The question is which of 14 crystals that contain oxygen reaches a band gap of 2.838 eV, give or take 0.200 eV. Each candidate gets its own LDA calculation in CP2K 2026.2. The structures themselves were relaxed beforehand with PBEsol.

The table below gives the mean atomic mass for all candidates, known in advance.

| candidate | mean atomic mass (u) |
|---|---|
| AlGaO3 (R-3c) | 28.9 |
| MgZn3O4 (Pm) | 35.6 |
| AlFeBi2O6 (R3) | 59.7 |
| MgZn4CdO6 (P3m1) | 41.2 |
| CuSnO3 (R-3) | 46.1 |
| K2Na2I2O (I4/mmm) | 56.3 |
| YAl3O6 (R3) | 26.6 |
| TiAlBi2O6 (R-3) | 58.9 |
| FeCuSn2O6 (R3) | 45.3 |
| InCuO (Aem2) | 64.8 |
| AlGaO3 (R3c) | 28.9 |
| LaAlO3 (I4/mcm) | 42.8 |
| YTlSn2O6 (I-42m) | 62.7 |
| Si3N2O3 (Cmc2_1) | 20.0 |

For crystals that contain oxygen, a higher mean atomic mass has mostly gone with a smaller band gap in earlier results, so that's a useful guide here.

We begin with InCuO and get a band gap of 0.000 eV.

Since the result is below the target, we pick MgZn4CdO6 with its lower mean atomic mass of 41.2 u. That gives 0.270 eV.

This is too low. A crystal with a lower mean atomic mass is next. This is Si3N2O3, with a mean atomic mass of 20.0 u. It gives 2.822 eV.

So the search stops here: this crystal is the one, found after three runs.